Which biaxial strain in the (11-20) plane gives GaAlP2 (P3m1) the wanted volume per atom

This section looks for the biaxial strain in the (11-20) plane at which the volume per atom of GaAlP2 (P3m1) is 19.6 Å³, within 0.1 Å³. All runs use LDA in CP2K. Calculations can be carried out only at the following settings: -2.4, -1.2, 0, +1.2 and +2.4 %.

The search starts at +2.4 %, which gives 20.6 Å³. At this stage the value is too high. Given that stretching a crystal usually gives it more volume, 0 % is the setting to try next, and it gives 19.9 Å³. A straight line through the last two runs reaches the target at about -1.0 %. The nearest available setting is -1.2 %, which gives 19.5 Å³. This meets the target of 19.6 Å³ within the tolerance, and no further runs are needed after three runs.

In order of execution, the runs discussed so far are summarized below.

\begin{tabular}{lr}
\hline
strain (\%) & volume per atom (Å³) \\
\hline
2.4 & 20.6 \\
0 & 19.9 \\
-1.2 & 19.5 \\
\hline
\end{tabular}